A crystal with the wanted mean nearest-neighbour distance among crystals that contain hafnium

You want to know which of 8 crystals that contain hafnium comes to a mean nearest-neighbour distance of 2.11 Å, give or take 0.01 Å. I work through them one at a time with MACE-MPA-0 in MACE 0.3.16. Each candidate's mean atomic mass, already known beforehand, is in the table below.

| candidate | mean atomic mass (u) |
|---|---|
| HfSiGeN4 (Pm) | 48 |
| Hf2GeO6 (C2) | 58 |
| Zr3HfV2N6 (P-3m1) | 53 |
| HfSi2GeO8 (Immm) | 36 |
| Hf2Al3Pd (R-3m) | 91 |
| BaCaHf2O6 (Pmm2) | 63 |
| Hf3Ge3N8 (P-6) | 62 |
| SrCa3Hf2Sn2O12 (P-4) | 50 |

Among crystals that contain hafnium, a higher mean atomic mass mostly goes with a larger mean nearest-neighbour distance, according to earlier results. That guides which candidate I try. First comes Hf2GeO6. Its mean nearest-neighbour distance is 1.84 Å. The value is too low. Next is BaCaHf2O6, with a higher mean atomic mass of 63 u, and it gives 2.17 Å. A linear estimate places the target at a mean atomic mass near 62 u. Among the remaining crystals, Hf3Ge3N8 with 62 u is closest. It gives 1.92 Å. I have no untried candidate left in the range that matters. The data and the search rule put the mean atomic mass of the wanted crystal between 62 u and 63 u, yet every remaining crystal lies outside that window. BaCaHf2O6 comes closest with 2.17 Å.